I ask at which pressure the maximum zone-centre phonon frequency without LO shift of Mg2GeO4 (spinel) reaches 775 cm⁻¹, within 2 cm⁻¹, and answer this with PBEsol calculations in VASP. The settings available to me were 0, 3, 6 and 9 GPa, and I have no results in between.

At 0 GPa, the first calculation yields 744 cm⁻¹.

My first result, obtained at one limit of the settings, was below the target. With only one direction left to explore, I ran 6 GPa next and obtained 775 cm⁻¹.

The result agrees with 775 cm⁻¹ within the tolerance, which concluded the search. In total I made two runs.